**The biaxial strain in the (001) plane at which LaInPt4 (F-43m) reaches a given volume per atom**

The target is a volume per atom of 19.453 Å³ for LaInPt4 (F-43m), within 0.010 Å³. The setting to vary is the biaxial strain in the (001) plane. Each run uses MACE-MPA-0 in MACE 0.3.16. The available settings are -1, -0.5, 0, +0.5 and +1 %, and no others.

First run: +1 %. Result: 19.517 Å³. So far the value is too high. Since stretching a crystal usually gives it more volume, we move to +0.5 %. The result is 19.446 Å³. This meets the target. At +0.5 % the value is 19.446 Å³.